# Finding the shear strain between [001] and [010] at which Al2Ga3InAs6 (C2) reaches the wanted mean nearest-neighbour distance

This report tracks a search for the shear strain between [001] and [010] that brings the mean nearest-neighbour distance of Al2Ga3InAs6 (C2) to 2.462 Å within 0.001 Å, using PET-OMat-S+D3(BJ) in UPET. Calculations can be run at 0, +1.8, +3.6 and +5.4 % and at no other settings.

The first run, at 0 %, gives 2.470 Å.

Since the first run, at an extreme setting, came out too high, settings on only one side are left. Next: +3.6 %, giving 2.462 Å.

This is close enough to the target, and the search ends after two runs.